We want to find, among 11 crystals of space group I4/m, one with a density of 5.921 g/cm³ give or take 0.200 g/cm³. Each candidate is calculated in turn using SIESTA 5.4.2 with LDA. The table below lists the mean atomic mass of each candidate, which is already known.

```
candidate  mean atomic mass (u)
Ni4Mo                      66.1
Ca2TaBiO6                  56.6
Ti5Te4                     83.3
Sr2ZrSnO6                  48.1
Li4RhH4                    15.0
Ca2VSbO6                   34.9
ScCd4                      98.9
Ba2CaMoO6                  50.7
Ag4Rh                     106.9
Ti5CN4                     30.7
Sr2HfTiO6                  49.8
```

In earlier results for crystals of space group I4/m, the density was mostly higher where the mean atomic mass was higher. We use that to pick the next candidate.

First up is Ni4Mo. The calculation gives a density of 10.133 g/cm³. Above target. Going to a lower mean atomic mass, we calculate Li4RhH4 (15.0 u) and get 2.957 g/cm³. The last two results, joined by a straight line, point to a mean atomic mass near 36.1 u. Running Ca2VSbO6, whose mean atomic mass of 34.9 u is the nearest among those left, gives 5.033 g/cm³. Drawing a straight line through the two latest results, we expect the target near a mean atomic mass of 43.4 u. The closest remaining candidate is Sr2ZrSnO6 (48.1 u), which gives 6.056 g/cm³. The result of 6.056 g/cm³ for Sr2ZrSnO6 is within tolerance, and the search ends here after four runs.